Using LDA in GPAW, we search for the pressure that brings the band gap of MoH3F3 (R3m) to 2.45 eV, accepting any result within 0.01 eV. Before these calculations, the structures had already been relaxed with HSE06+D3. We can run the calculation at 0, 4, 8 and 12 GPa, but not at settings between these values.

At 0 GPa, the starting point, the result is 2.18 eV. The first run already used the setting at the end of the range, and its value came out too low. Only settings on one side remain, so the next run used 8 GPa, which gave 2.38 eV. A straight line through the last two runs reaches the target at about 10.8 GPa. The nearest setting available is 12 GPa, and it gives 2.45 eV. That meets the target of 2.45 eV within the tolerance, which ends the search after three runs.